Matching a prescribed minimum direct gap within crystals of four elements

Among 12 crystals of four elements, one with a minimum direct gap of 1.81 eV within 0.09 eV is sought. Candidates are calculated one after another using PBE in VASP 6.6.1. The calculations start from structures that had already been relaxed with r2SCAN.

The following table gives the known mean atomic mass of every candidate.

| candidate | structure | mean atomic mass (u) |
|---|---|---|
| Li2NbVO6 | P4/m | 25 |
| CsLiMoS4 | F-43m | 52 |
| Pb6TeSe3S2 | P2 | 139 |
| SrZrAl2O6 | I-42m | 33 |
| Al4As2PN | I-4 | 38 |
| Hg6TeSe3S2 | P2 | 136 |
| BaSr2Ti3O9 | P-3m1 | 40 |
| AlGaAsP | Cm | 51 |
| Cs2InAgCl6 | Fm-3m | 70 |
| TiZnCu2Se4 | I-42m | 70 |
| Ba2ZrTiO6 | P4/mmm | 51 |
| Ca2WTeO8 | I-4 | 43 |

In earlier work on crystals of four elements, crystals with a higher mean atomic mass were mostly found to have a smaller minimum direct gap. The search uses this tendency to select candidates.

The search begins with Ba2ZrTiO6, whose minimum direct gap comes out as 2.36 eV.

A result above the target calls for a crystal with a higher mean atomic mass. The next candidate, Cs2InAgCl6 (70 u), gives 1.05 eV.

A straight line through the last two results places the target at a mean atomic mass of about 59 u. Of the remaining candidates, CsLiMoS4 comes closest (52 u) and gives 1.78 eV.

This crystal thus meets the target of 1.81 eV within the tolerance and ends the search after three runs.